PBE calculations in Quantum ESPRESSO, one candidate at a time, are used to find which of 9 crystals of three elements reaches a refractive index of 2.957 within 0.030. From earlier calculations, the candidates have the following band gaps:

| candidate | structure | band gap (eV) |
|---|---|---|
| TiSi2O6 | C2 | 4.163 |
| Al2GaN3 | Immm | 2.474 |
| Rb2SnCl6 | Fm-3m | 2.476 |
| Mg3ZnO4 | P-43m | 2.671 |
| LiNbO3 | R3m | 2.829 |
| NaNO2 | Imm2 | 2.476 |
| SiGeS4 | I-4 | 2.352 |
| ScAlP2 | P3m1 | 1.658 |
| AlInO3 | R3c | 2.314 |

Guided by earlier results, in which crystals of three elements with a larger band gap mostly show a lower refractive index, the search proceeds accordingly. The first candidate, Al2GaN3, gives 2.461. The result falls short of the target. Next is ScAlP2, with a smaller band gap of 1.658 eV, which yields 2.965. This crystal fulfils the requirement, and the search is complete after two runs.